## Tuning the density of Ti2SiGe (C2/m) by biaxial strain in the (010) plane

The aim is to find the biaxial strain in the (010) plane at which Ti2SiGe (C2/m) has a density of 5.400 g/cm³ to within 0.010 g/cm³. Each run is a MACE-MPA-0 calculation in MACE. Runs are restricted to -3.6, -2.4, -1.2 and 0 %, with no intermediate settings possible.

We start at 0 % and obtain 5.314 g/cm³. The value so far is too low. Since stretching a crystal usually lowers its density, the next run uses −1.2 %, which gives 5.364 g/cm³. A linear estimate from the last two points gives about −2.1 %. The closest setting available, −2.4 %, gives 5.421 g/cm³. No setting meets the target. Adjacent settings −2.4 % and −1.2 % give results on either side of 5.400 g/cm³, neither within the tolerance. With 5.421 g/cm³, −2.4 % is the closer of the two. A linear estimate between them places the target at about −2.0 %.